Finding the pressure that gives Mg (hcp) a chosen volume per atom

For Mg (hcp), the aim is a volume per atom of 19.64 Å³, within 0.20 Å³. The pressure is varied, and each setting is calculated with PET-OMAD-S in UPET 0.3.1. Calculations are available only at 0, 2, 4, 6 and 8 GPa.

A first run at 0 GPa gives 22.41 Å³. Because pressure lowers the volume per atom, the search can respond to a value that is too high in a definite way. It continues with 2 GPa. That run gives 21.30 Å³.

Since the last step fell short, the setting is pushed further to 4 GPa. The result is 20.41 Å³. A straight line through the last two runs reaches the target at about 5.7 GPa. The nearest available setting is 6 GPa, which gives 19.68 Å³. This result is within the tolerance. No further run is needed.